## Matching a wanted defect formation energy within potassium vacancies

We search 9 potassium vacancies for a defect formation energy of 0.874 eV, within 0.200 eV. Each candidate is calculated in turn with PBEsol in VASP. Earlier calculations provide the outward shift of the neighbours for each candidate, as listed in the table.

\begin{tabular}{lrrr}
\hline
candidate & crystal structure & defect & mean outward shift of neighbours (Å) \\
\hline
KMgF3 & cubic perovskite & K vacancy, cell of 34 atoms & 0.070 \\
K2PdCl4 & P4/mmm & K vacancy, cell of 27 atoms & 0.067 \\
K & bcc & K vacancy, cell of 31 atoms & -0.241 \\
KCu4Se3 & P4/mmm & K vacancy, cell of 31 atoms & 0.000 \\
CsKNiF6 & F-43m & K vacancy, cell of 35 atoms & 0.151 \\
KGa3 & I-4m2 & K vacancy (19-fold site), cell of 23 atoms & -0.071 \\
KCu4S3 & P4/mmm & K vacancy, cell of 31 atoms & -0.003 \\
K4NaCl5 & Immm & K vacancy (site 2 of 2), cell of 29 atoms & 0.147 \\
K3TaNb2O9 & Amm2 & K vacancy (site 1 of 2), cell of 29 atoms & 0.026 \\
\hline
\end{tabular}

Among potassium vacancies, earlier results link a larger outward shift of the neighbours to a higher defect formation energy in most cases. This guides the search.

1. First comes the K vacancy in K2PdCl4. Its result is 4.489 eV.
2. This is too high. So a crystal with a smaller outward shift of the neighbours is next: the K vacancy in KGa3, with an outward shift of the neighbours of -0.071 Å. It gives 0.951 eV.

This is the crystal that was sought.